The task is to determine the biaxial strain in the (100) plane that brings the mean nearest-neighbour distance of BaSrZr2O6 (Amm2) to 2.244 Å, allowing a deviation of 0.001 Å. Each run is a SevenNet-0+D3(BJ) calculation in SevenNet. Consider only -2, -1, 0, +1 and +2 %, since runs at any other setting are not possible here.

We begin at +2 % and obtain 2.220 Å. The first value is too low, and it was obtained at an end of the range. Only one direction is left. Setting 0 % gives 2.236 Å. The line through the two most recent results meets the target at roughly -1.0 %. Rounded to an available setting, this is -1 %, giving 2.237 Å. We proceed further, to -2 %, because the previous step fell short. It gives 2.244 Å. The value is accepted. In total, four runs were made.